A target net spin moment per atom among films that contain iron

One of 12 films that contain iron is to be found whose net spin moment per atom is 1.884 μB, to within 0.070 μB. PBEsol calculations in GPAW treat one candidate at a time. The density of states near the Fermi level of each candidate is known from earlier calculations and listed below.

```
candidate       crystal structure                     film  DOS within 0.2 eV of the Fermi level (states/eV per atom)
FePt2Mo(110)               P4/mmm                    3.8 Å                                                       0.87
MnFePt2(110)                    –   8 Å, Mn at the surface                                                       0.85
Fe3Co5Pt2(110)                  –  10 Å, Pt at the surface                                                       0.92
Fe2Ni(10-11)            CdI2 type                    7.9 Å                                                       1.17
Ta2FeNiB4(001)                  –   8 Å, Fe at the surface                                                       0.48
FeCo2(0001)                 P-3m1                   18.2 Å                                                       1.25
FeMoSi2(001)                 P2_1                   14.0 Å                                                       0.87
Fe3Ni(111)                      –   8 Å, Fe at the surface                                                       1.28
TiFeRh2(110)                    –   8 Å, Ti at the surface                                                       1.02
FeTe2(010)                      –   9 Å, Te at the surface                                                       0.97
Mn2Fe5Co3(110)                  –  10 Å, Mn at the surface                                                       0.94
FeCo(0001)                      –   8 Å, Fe at the surface                                                       1.24
```

Guide: among films that contain iron, earlier results link a higher density of states near the Fermi level with a larger net spin moment per atom in most cases.

Starting with Fe3Co5Pt2(110), the calculation gives 1.742 μB. Since the value is too low, the next candidate has a higher density of states near the Fermi level: FeTe2(010), with 0.97 states/eV per atom. Result: 0.310 μB. Against the rule of thumb, the result for FeTe2(010) lies further from the target. Density of states near the Fermi level alone does not decide the outcome, and the search goes on. Since the value is too low, the next candidate has a higher density of states near the Fermi level: Fe3Ni(111), with 1.28 states/eV per atom. Result: 1.971 μB. Drawing a straight line through the last two results gives a density of states near the Fermi level of about 1.26 states/eV per atom. The closest remaining crystal is FeCo2(0001), at 1.25 states/eV per atom, with 1.894 μB. With this result the target 1.884 μB is met, and this crystal is the answer.